At which strain along [0001] under uniaxial stress does the maximum zone-centre phonon frequency without LO shift of AlBP2 (R3m) come to 706.80 cm⁻¹? The tolerance is 1.00 cm⁻¹. To answer this, I ran PBEsol calculations in Quantum ESPRESSO 7.5. We were limited to runs at -0.8, 0, +0.8 and +1.6 %.

A first run is made at +1.6 %. It gives 688.65 cm⁻¹. The first result, taken at the outermost setting, was under the target. The search can only move one way from there, so +0.8 % followed, giving 697.94 cm⁻¹.

The last two runs define a straight line. This line reaches the target at roughly +0.04 %. The run at the nearest setting, 0 %, gives 707.02 cm⁻¹. This value is close enough to 706.80 cm⁻¹. No further runs are needed.